The goal is the strain along [001] under uniaxial stress that brings the mean nearest-neighbour distance of MgZnO2 (Cm) to 1.9952 Å, with a tolerance of 0.0005 Å. The runs use SevenNet-0 in SevenNet 0.13.0. For this question, the workflow performs runs at 0, +1.5, +3 and +4.5 % and at no intermediate setting.

The first run, at 0 %, gives 1.9921 Å. The current result is too low, and stretching a crystal usually moves its atoms apart. The next run therefore uses +3 % and yields 1.9979 Å. A linear estimate from the last two runs puts the target near +1.6 %. We run at +1.5 %, the closest available setting, and obtain 1.9949 Å. The result matches the target of 1.9952 Å within the tolerance, and the search stops after three runs.